The question here is at which pressure the minimum direct gap of AlCuO2 (P6_3/mmc) reaches 2.422 eV, within 0.005 eV. We answer it with PBE+D3 calculations in Quantum ESPRESSO. Keep in mind that calculations can be run only at 0, 5, 10 and 15 GPa, so the answer has to be one of these settings.

The first run, at 0 GPa, gives 2.513 eV. Because the first run already sat at the end of the range and came out too high, every remaining setting lies on one side of it. We therefore continued with 5 GPa and obtained 2.481 eV. Following a straight line through the last two runs leads to roughly 14.2 GPa. The closest available setting, 15 GPa, yields 2.422 eV. This meets the target of 2.422 eV within the tolerance, so no further runs are needed.